SiGe3 (P3m1): adjusting share of Ge replaced by As to reach a chosen lattice parameter a

Goal: find the share of Ge replaced by As at which the lattice parameter a of SiGe3 (P3m1) reaches 4.001 Å, within 0.010 Å. We run PBEsol calculations in GPAW. The only settings we can calculate are 0, 1.85, 4.17 and 16.67 %.

The run at 4.17 % gives 3.977 Å.

The result lies below the target. To find out which way to go, we run at 16.67 % and get 4.034 Å. No setting meets the target. The neighbouring settings 4.17 % and 16.67 % bracket 4.001 Å, yet both miss the tolerance. 4.17 % comes closest at 3.977 Å, and linear interpolation puts the target near 9.4 %.